## Crystals that contain lithium screened for a target band gap

Which of 8 crystals that contain lithium has a band gap of 3.9 eV, within 0.1 eV? The band gap is calculated with LDA in GPAW 26.7.0, one candidate at a time. Relaxation of the structures had been done with PBE in advance. The mean atomic mass, already known, is listed for each candidate:

| candidate | structure | mean atomic mass (u) |
|---|---|---|
| NaLiIn2O2 | P4/mmm | 48.59 |
| LiMn2S4 | spinel | 35.01 |
| Ca4Li2PbBi | R-3m | 73.80 |
| LiNbO3 | R-3 | 29.57 |
| Li2InPb | I4/mmm | 83.97 |
| LiTaO3 | R3c | 47.18 |
| Li2NbSbO6 | R3 | 32.45 |
| Li2ZrMoO6 | R3 | 29.70 |

The selection was guided by earlier results for crystals that contain lithium, according to which those with a higher mean atomic mass mostly have a smaller band gap.

First run, Li2NbSbO6: band gap 2.8 eV.

Since the result is too low, LiNbO3 follows, its mean atomic mass being lower at 29.57 u. It gives 3.9 eV.

This crystal is the one sought, and the search ends here.